The question here is which share of Cd replaced by Hg gives CdTe (zinc blende) a lattice parameter a of 6.740 Å, to within 0.002 Å. Calculations with RPBE, run in the unnamed plane-wave code, are used to answer it. We can perform runs at 0, 25, 50, 75 and 100 %, but at no other settings.

A first calculation at 25 % returns 6.727 Å. This is too low. One run does not show which way to move, so a second run is made at 0 %. It gives 6.718 Å. The last two runs, joined by a straight line, point to roughly 61 %. The closest setting that can be used is 50 %, and it yields 6.740 Å. With this the target of 6.740 Å is met within the tolerance, and the search is complete.